Which of 10 crystals that contain indium has a minimum direct gap of 0.56 eV, within 0.06 eV? The minimum direct gap is calculated with r2SCAN+D3(BJ) in VASP, one candidate at a time. Prior to these calculations, all structures were relaxed using PBEsol.

The following table gives the mean atomic mass, already known, for every candidate.

| candidate | structure | mean atomic mass (u) |
|---|---|---|
| Al2Ga2InP5 | I-4m2 | 46 |
| Ga4InAs5 | I-4m2 | 77 |
| AlGaIn2Sb4 | Pm | 102 |
| AlGaInAs3 | Imm2 | 73 |
| GaInS2 | Pmn2_1 | 62 |
| InAgO2 | R-3m | 64 |
| LaIn2BiO6 | P-3m1 | 67 |
| AlGaInSb3 | Imm2 | 96 |
| Ga3InN4 | P-43m | 48 |
| GaIn3Cu4O8 | P2/m | 50 |

For crystals that contain indium, a smaller minimum direct gap has mostly been found together with a higher mean atomic mass in earlier results, and candidates are chosen on this basis.

For Ga3InN4, the first candidate, a minimum direct gap of 1.39 eV is calculated.

Too high a value calls for a higher mean atomic mass, and LaIn2BiO6, with 67 u, is calculated next, yielding 2.87 eV.

For LaIn2BiO6, the rule of thumb fails, as the result departs from the target. Other factors besides the mean atomic mass must play a part, and the search proceeds. Since the result is too high, a higher mean atomic mass is required. The candidate AlGaIn2Sb4 (102 u) gives 0.53 eV.

This is the crystal that was sought, and the search ends after three runs.